### Films that contain magnesium with a chosen ionisation energy

The aim is to find, among 9 films that contain magnesium, a crystal whose ionisation energy is 7.49 eV, to within 0.05 eV. Candidates are calculated one after the other using PBE in VASP.

The table below lists the band gap of each candidate, taken from earlier calculations.

| candidate | crystal structure | film | band gap (eV) |
|---|---|---|---|
| MgAl2N2(11-20) | R-3m | 7.6 Å | 0.55 |
| Mg2Zn3SnSe3S3(10-10) | P31m | 18.1 Å | 1.32 |
| Mg4ZnS5(100) | C2/m | 21.2 Å | 1.33 |
| MgCdSe2(11-20) | P3m1 | 6.5 Å | 2.16 |
| MgSiAs2(010) | Pna2_1 | 12.6 Å | 1.35 |
| MgSnO2(100) | P4/nmm | 9.3 Å | 1.22 |
| MgTa2O6(001) | P4_2/mnm | 13.9 Å | 2.75 |
| CaMgS2(10-10) | R-3m | 4.5 Å | 2.26 |
| MgCdS2(001) | – | 10 Å, Cd at the surface | 0.37 |

The choice here is guided by earlier results for films that contain magnesium, where a larger band gap has mostly come with a higher ionisation energy. The search starts with MgSnO2(100), which gives 4.92 eV. That is below the target. Next comes CaMgS2(10-10), with a larger band gap of 2.26 eV, and it gives 5.07 eV. That is too low, so the next candidate has a larger band gap: MgTa2O6(001), with 2.75 eV. It gives 7.47 eV. With 7.47 eV, MgTa2O6(001) meets the target of 7.49 eV, after three runs.